Matching a wanted shear modulus within crystals that contain indium: a computational search

This search covers 10 crystals that contain indium and targets a shear modulus of 5.6 GPa within 1.0 GPa. The shear modulus is calculated for each candidate in turn, with WC in SIESTA.

Earlier calculations give the mean nearest-neighbour distance of each candidate, listed below.

| candidate | structure | mean nearest-neighbour distance (Å) |
|---|---|---|
| In2BrCl | R-3m | 3.1679 |
| AlInS3 | R3c | 2.4343 |
| In3Pb | Cmmm | 3.2772 |
| In6SbAs2P3 | P31m | 2.6017 |
| AlInAs2 | I-42d | 2.5127 |
| In2AsP | P3m1 | 2.5838 |
| InP | wurtzite | 2.5603 |
| InN | zinc blende | 2.1772 |
| InAgSeS | R3m | 2.7230 |
| InAlSb2 | I-42d | 2.7145 |

Since earlier results for crystals that contain indium mostly pair a larger mean nearest-neighbour distance with a lower shear modulus, we choose candidates accordingly.

Starting with In3Pb, we obtain a shear modulus of 3.9 GPa.

The value is too low, and InAgSeS, having a smaller mean nearest-neighbour distance of 2.7230 Å, is therefore examined. It gives 25.3 GPa.

Fitting a straight line to the last two results gives a mean nearest-neighbour distance near 3.2332 Å. Running In2BrCl, at 3.1679 Å, yields 5.9 GPa.

This crystal fits the search, and no further candidates need to be checked.